The question is which of 9 crystals that contain scandium has a volume per atom of 11.54 Å³, to within 0.20 Å³. To answer it, we calculate the volume per atom candidate by candidate, using SevenNet-l3i5+D3(BJ) in SevenNet.

Before we start, the table shows the known mean atomic mass of every candidate.

| candidate | mean atomic mass (u) |
|---|---|
| La2LuScO6 (Pm) | 59.4 |
| ScTaO4 (I-4m2) | 48.3 |
| ScInF6 (P-3m1) | 34.2 |
| Sc3InN4 (C2/m) | 38.2 |
| ScPdSb (half-Heusler) | 91.0 |
| ScAlO3 (R3m) | 24.0 |
| KScZr2O6 (Amm2) | 36.2 |
| YScAlN3 (Imm2) | 33.8 |
| ScAl3O6 (R3) | 22.2 |

Earlier results for crystals that contain scandium show that those with a higher mean atomic mass mostly have a larger volume per atom. We use this to guide our choice. We begin with ScAl3O6, and the result is 9.28 Å³. Since the result is too low, the next candidate should have a higher mean atomic mass. We take KScZr2O6 (36.2 u) and get 14.33 Å³. A linear estimate based on the last two results points to a mean atomic mass of about 28.5 u. We pick ScAlO3, whose mean atomic mass of 24.0 u is nearest among the remaining crystals, and get 10.43 Å³. A straight line through the last two results puts the target at a mean atomic mass of about 27.5 u. Of the crystals left, YScAlN3 comes nearest, with 33.8 u, and it gives 11.51 Å³. That is the crystal we wanted. The search ends here.